Crystals that contain niobium: identification of a crystal with a specified longitudinal speed of sound

Task: among 11 crystals that contain niobium, find one with a longitudinal speed of sound of 7.4 km/s ± 0.1 km/s. Candidates are calculated one by one with PET-MAD-S 1.6 in UPET 0.3.1. From earlier calculations, the mean nearest-neighbour distance is available for every candidate. These values are tabulated below.

```
candidate    structure  mean nearest-neighbour distance (Å)
NbAlRu2        Heusler                                2.667
Ti2NbMoN4         Cmmm                                2.145
Ta2NbV3N6          P-6                                1.971
TiNb2Si6          C222                                2.551
Nb2Ge2BiSb        P4mm                                2.783
Nb4AlSiN2        P-6m2                                2.341
Ti4NbRuC3N3         Pm                                2.112
Nb4AsN3             C2                                2.277
TaNbAs2             Pc                                2.617
NbMoCN            Pmm2                                2.202
NaLiNb2O4        P-3m1                                2.158
```

Previous results show that, for crystals that contain niobium, the mean nearest-neighbour distances and longitudinal speeds of sound mostly move in opposite directions: a larger mean nearest-neighbour distance goes with a lower longitudinal speed of sound. The choice was made accordingly.

Ti2NbMoN4 is calculated first: 7.7 km/s.

Above target, hence a candidate with a larger mean nearest-neighbour distance: NbMoCN (mean nearest-neighbour distance 2.202 Å) gives 7.8 km/s.

The result for NbMoCN moved away from the target, against the rule of thumb. The mean nearest-neighbour distance is therefore not all that counts. The search is continued. To bring the value down, Nb4AsN3 is calculated (mean nearest-neighbour distance 2.277 Å, larger): 7.3 km/s.

This result meets the target of 7.4 km/s, so the crystal sought has been found, after three runs.